We sought the pressure at which the volume per atom of Ti2TaAl6 (C222) reached 15.359 Å³ to within 0.100 Å³, using r2SCAN calculations in VASP 6.6.1. The search was limited to the settings for which runs were possible, namely 0, 5, 10 and 20 GPa.

We started at 0 GPa, which gave 16.608 Å³. The result so far was too high. It is known that pressure lowers the volume per atom, so 5 GPa was chosen next and gave 15.939 Å³. From a straight line through the last two points, the target lay at about 9.3 GPa. The run at 10 GPa, the nearest setting, gave 15.388 Å³. The value was within the tolerance, which ended the search.